We want to find the biaxial strain in the (001) plane at which La3InN (Pm-3m) has a density of 7.05 g/cm³, give or take 0.02 g/cm³. To do so, we run calculations with PBEsol in VASP. Only the following settings can be computed: -1.2, 0, +1.2 and +2.4 %.

At 0 %, the starting point, the result is 6.98 g/cm³. The value so far is too low. Since stretching a crystal usually lowers its density, the next setting to try is -1.2 %, on the side this points to. It gives 7.10 g/cm³. Here the search comes up empty. The results for -1.2 % and 0 % lie on either side of 7.05 g/cm³, and there is no setting between them to try. Neither is within the tolerance, though -1.2 % is the closer one, with 7.10 g/cm³. Joining the two results with a straight line gives an estimate of about -0.7 %.